Share of In replaced by Ga required for a given volume per atom of LaInPt (P-62m)

The question is which share of In replaced by Ga brings the volume per atom of LaInPt (P-62m) to 23.131 Å³, within 0.100 Å³. It is answered by PBEsol calculations carried out with VASP. Runs are available at 0, 33.3, 66.7 and 100 % and at no intermediate or further settings.

The first run, at 33.3 %, gives 22.486 Å³.

The result is too low. A second run at 0 % is needed to see the direction of the change and gives 23.185 Å³. This is sufficiently close to the target of 23.131 Å³, so the search ends after two runs.